### Picking out one of the crystals of three elements by its volume per atom

Target: a volume per atom of 9.454 Å³, within 0.300 Å³, among 11 crystals of three elements. Each candidate is calculated separately with HSE06 in the unnamed code. Known mean atomic mass for all candidates:

```
candidate  structure  mean atomic mass (u)
InNi6Sn        P-6m2                    73
Sr3CdO4        Pm-3m                    55
LaGaO3          R-3c                    51
YAl3O6            R3                    27
WMoSi4        P4/mmm                    65
NbMoAs4         P2/m                    81
Sc2GaC      P6_3/mmc                    43
InCu6Sn        P-6m2                    77
HfTiTe2        P-62m                   120
CaCo2O6        P-31m                    28
ZrWO4             Pc                    57
```

For crystals of three elements, previous results show the volume per atom is mostly larger where the mean atomic mass is higher. We use this to pick the next candidate.

ZrWO4 goes first and comes out at 10.976 Å³.

The result is above the target, so the next candidate should have a lower mean atomic mass. LaGaO3 has 51 u and comes out at 11.743 Å³.

Against the rule of thumb, LaGaO3 moved away from the target. Mean atomic mass is a guide, not the whole story. With the last result too high, CaCo2O6 follows (mean atomic mass 28 u, which is lower), and it gives 11.245 Å³.

Too high. Going to a lower mean atomic mass, I picked YAl3O6 (27 u), which gives 9.565 Å³.

This result fits, so this crystal is the answer and the search ends.